How I picked one of the crystals that contain tungsten for its effective electron mass

I wanted to find, among 11 crystals that contain tungsten, one with an effective electron mass of 0.512 mₑ give or take 0.070 mₑ. Each candidate was calculated in turn with PBEsol in VASP.

The table below lists the band gap of every candidate, as known from earlier calculations.

| candidate | structure | band gap (eV) |
|---|---|---|
| ZrWO5 | Pmn2_1 | 1.03 |
| WSeO6 | R-3 | 1.39 |
| CaWO4 | I4_1/amd | 4.32 |
| AlAgW2O8 | C2/c | 1.75 |
| WPbO5 | I4mm | 0.48 |
| HfW2SnO10 | Pm | 1.64 |
| Ba3WO6 | R-3 | 3.05 |
| W3MoSe12 | P4 | 0.38 |
| WSnO5 | C2 | 2.30 |
| Cd3WN4 | Pmn2_1 | 1.18 |
| Li12WMoN8 | P-4m2 | 2.86 |

In earlier results for crystals that contain tungsten, the ones with a larger band gap mostly had a larger effective electron mass, which is what I used here.

1. For HfW2SnO10, my first candidate, the effective electron mass is 0.910 mₑ.
2. Since the value is too high, the next choice is Cd3WN4, whose band gap is smaller at 1.18 eV. The result is 0.728 mₑ.
3. A straight line through the last two results puts the target at a band gap of about 0.63 eV. Of the candidates left, WPbO5 comes nearest with 0.48 eV, and it gives 0.538 mₑ.

This is the one, and the search ends here.